Problem: which of 10 sheets that contain hafnium has a minimum direct gap of 1.272 eV within 0.070 eV? The minimum direct gap is calculated one candidate at a time with PBE+D3(BJ) in GPAW.

For each candidate, the mean nearest-neighbour distance is available from earlier calculations. The values are these:

```
candidate            form  mean nearest-neighbour distance (Å)
ZrHf3Se7S    single layer                                2.642
HfTiS4           2 layers                                2.451
HfSn3S8          2 layers                                2.566
ZrHf2Ti2S10  single layer                                2.464
HfS3             2 layers                                2.343
ZrHf3Se4S4   single layer                                2.590
ZrHfSe3S         2 layers                                2.608
HfNCl            2 layers                                2.286
ZrHfSe4      single layer                                2.677
HfO2             3 layers                                2.111
```

Earlier results for sheets that contain hafnium show that those with a larger mean nearest-neighbour distance mostly have a smaller minimum direct gap. This guides the choice of the next candidate.

Run 1: ZrHfSe4, 0.416 eV. Since the value lies below the target, HfSn3S8 is chosen for its smaller mean nearest-neighbour distance of 2.566 Å. It yields 1.272 eV. With this result the crystal matches the target of 1.272 eV within the tolerance, and the search stops.